### Selecting among crystals that contain zinc by maximum zone-centre phonon frequency without LO shift

The runs below search 17 crystals that contain zinc for one with a maximum zone-centre phonon frequency without LO shift of 428.53 cm⁻¹, within 10.00 cm⁻¹. Candidates are taken in turn, and each is calculated with PBEsol+D3(BJ) in SIESTA 5.4.2.

The following table lists the candidates together with their volume per atom, which earlier calculations had already provided.

```
candidate,structure,volume per atom (Å³)
ZnTe,wurtzite,27.84
MgZnSe2,P3m1,24.16
Zn4CdSe3S2,I-4m2,22.04
Zn3HgTe2Se2,P3m1,26.65
ZnHgSe2,P-4m2,24.59
ZnSnO3,R32,11.37
MgZnSe2,P6_3mc,24.08
ZnCdAsI,P3m1,27.73
Zn2HgSeS2,Cm,21.35
Zn3HgSe2S2,Pmm2,22.03
ZnAlAsSe,R3m,22.44
ZnO,zinc blende,11.60
ZnHgSe2,R3m,24.66
CaMgZn4As4,P2/m,18.94
Zn2HgTe2Se,I-4m2,28.01
Zn2PBr,P3m1,22.47
Mg3ZnO4,Cmmm,9.31
```

In earlier results for crystals that contain zinc, a lower maximum zone-centre phonon frequency without LO shift mostly appears together with a larger volume per atom, and the search used this relation to decide which candidates to calculate. A first calculation, for ZnAlAsSe, returns 385.01 cm⁻¹. That result is too low, so the next candidate is a crystal with a smaller volume per atom: Zn2HgSeS2, whose volume per atom is 21.35 Å³. It gives 359.04 cm⁻¹. Contrary to the rule of thumb, Zn2HgSeS2 took the value further from the target. The volume per atom evidently does not decide the outcome by itself, and the search goes on. Since the value lies below the target, the search moves to a smaller volume per atom and takes CaMgZn4As4 (18.94 Å³), which yields 257.15 cm⁻¹. The result for CaMgZn4As4 moved away from the target, against the rule of thumb, which shows that the volume per atom is not all that matters. The search continues from here. To bring the value up, the search turns to ZnSnO3, which has a smaller volume per atom of 11.37 Å³. Its result is 642.64 cm⁻¹. That result is too high, so the next candidate is a crystal with a larger volume per atom: ZnO, whose volume per atom is 11.60 Å³. It gives 427.70 cm⁻¹. That result matches the target of 428.53 cm⁻¹, so this crystal is the one that was sought.